The aim is a minimum direct gap of 1.60 eV for ZnTe (wurtzite), within 0.01 eV. The pressure required is searched for with LDA in GPAW. No settings other than 0, 2, 4 and 6 GPa were considered in the runs.

Starting at 2 GPa, a value of 1.55 eV is obtained. The value falls short of the target, but the direction of change cannot be told from a single run. A further run at 6 GPa gives 1.64 eV. A linear estimate from the last two runs places the target at about 4.2 GPa, so the nearest available setting, 4 GPa, is used. It gives 1.60 eV. The target is thus met within the tolerance after three runs.